For ScInN2 (R3m), we look for the strain along [11-20] under uniaxial stress at which the phonon-limited electron mobility at 300 K comes to 806.2 cm²/(V s), allowing 3.0 cm²/(V s) either way. We use PBEsol in Quantum ESPRESSO for each calculation. The mobility also draws on other calculations: HSE06 bands from VASP, and GGA electron–phonon couplings from Quantum ESPRESSO. We can only run the calculations at the following settings: 0, +0.75, +1.5 and +2.25 %. Values in between are not available.

Our first run is at 0 %. It gives 762.8 cm²/(V s).

Here is what we know so far: the first run used the end of the range, and its value is too low. The remaining settings all lie on one side of it. Trying +1.5 % next, we get 815.5 cm²/(V s).

The target lies between the results at 0 % and +1.5 %, so the next run is at +0.75 %, which lies between them. It gives 805.3 cm²/(V s).

Good, that lies within the tolerance of the target value. The search ends here.

An interpolation between the runs puts the exact value of 806.2 cm²/(V s) at about +0.816 %.